For Zn5Se2S3 (R3m), we search for the pressure that gives a minimum direct gap of 1.926 eV within 0.008 eV. The runs use PBEsol+D3(BJ) in SIESTA. Calculations are available only at 0, 1, 2 and 3 GPa.

At 0 GPa, the result is 1.822 eV. The search began at an end of the available settings. That result falls short of the target. The next candidate is 1 GPa, on the only side left. It yields 1.873 eV. Drawing a straight line through the last two results points to about 2.0 GPa. At the nearest setting, 2 GPa, the result is 1.925 eV. This is within the tolerance of the target, so the search stops.